**Finding the biaxial strain in the (111) plane that gives NaBr (rock salt) a chosen density**

At which biaxial strain in the (111) plane does the density of NaBr (rock salt) reach 3.24 g/cm³, within 0.01 g/cm³? Calculations with r2SCAN in VASP answer this. Calculations are available only at 0, +1, +2 and +3 %.

The first run is made at 0 %. The result is 3.27 g/cm³. So far the value was too high. The search moved to +2 % because stretching a crystal usually lowers its density. This run gave 3.20 g/cm³. By a linear estimate, the target lies at about +0.9 %. The run is made at +1 %, the nearest possible setting. It yields 3.24 g/cm³. The result lies within the tolerance. No further runs were needed.